## Volume per atom as a means of setting the pressure of BP (zinc blende)

Using VASP 6.6.1 with RPBE, we determine the volume per atom at which the pressure of BP (zinc blende) comes to 3.7 GPa, allowing a tolerance of 0.3 GPa. Runs are limited to 10.981, 11.214, 11.492, 11.682, 11.731, 11.762, 11.97, 11.992, 12.149 and 12.21 Å³, and no intermediate settings are available.

Starting at 11.492 Å³, we obtain 6.4 GPa. Physically, a smaller volume means a higher pressure. As the value so far is too high, the next run was made with 11.992 Å³, which yields -0.7 GPa. A linear estimate from the last two results places the target near 11.682 Å³. We therefore run at 11.682 Å³, the closest available setting, and obtain 3.5 GPa. With this, the target of 3.7 GPa is met within the tolerance, and the search stops here.